This entry records a search for the pressure at which Ga5Sb2As3 (R3m) attains a lattice parameter a of 4.1473 Å to within 0.0060 Å, using PBE in the unnamed code. For this question the available runs cover 0, 2, 4 and 6 GPa only.

A first calculation at 0 GPa returns 4.2011 Å.
Given that pressure usually shortens the lattice parameters, a result that is too high calls for a move toward 2 GPa. The run there gives 4.1513 Å.
This result lies within the tolerance, and the search ends.